We searched 11 crystals of space group P4/mmm that contain silicon for one with an elastic constant C12 of 47.78 GPa, to within 7.00 GPa. Candidates were calculated one after the other with PBE in the unnamed plane-wave code. The table below gives the formation energy for each candidate, as obtained in earlier calculations.

```
candidate,formation energy (eV/atom)
Hf2SiC,-0.3810
BaAl4Si3,-0.1124
Ta2SiC,0.0938
BaCa4Si3,-0.3930
Pt2SiGe,-0.1510
BaMg4Si3,-0.2912
V2SiC,0.1968
W2SiC,0.8355
Pd2SiGe,-0.2440
Nb2SiC,-0.0091
CoRuSi4,-0.3647
```

The choice is guided by earlier results for crystals of space group P4/mmm that contain silicon: those with a higher formation energy mostly also have a higher elastic constant C12.

1. We started with BaCa4Si3, which gives 22.82 GPa.
2. The value lies below the target. A crystal with a higher formation energy is therefore next: BaMg4Si3, whose formation energy is −0.2912 eV/atom. It gives 23.57 GPa.
3. This is below the target, so we turned to Pd2SiGe, whose formation energy of −0.2440 eV/atom is higher. Its result is 119.05 GPa.

Taken together, the results so far and the rule that guided the search place the wanted crystal at a formation energy between −0.2912 eV/atom and −0.2440 eV/atom. None of the candidates not yet computed falls within this interval, so the search ends here. The closest result was obtained for BaMg4Si3, at 23.57 GPa.